The task is to find the strain along [11-20] under uniaxial stress at which LaRh3 (R-3m) has a volume per atom of 18.463 Å³, to within 0.010 Å³, using calculations with PET-OMat-S in UPET 0.3.1. You are limited to the settings -2, -1, 0, +1 and +2 %, and no runs can be made at values in between.

We begin with a run at 0 %, which gives 18.406 Å³.

Our current result is too low, and we know that stretching a crystal usually gives it more volume. This tells us which side of the range to search, and the next run, with +1 %, gives 18.456 Å³. This result is within the tolerance, which completes the search.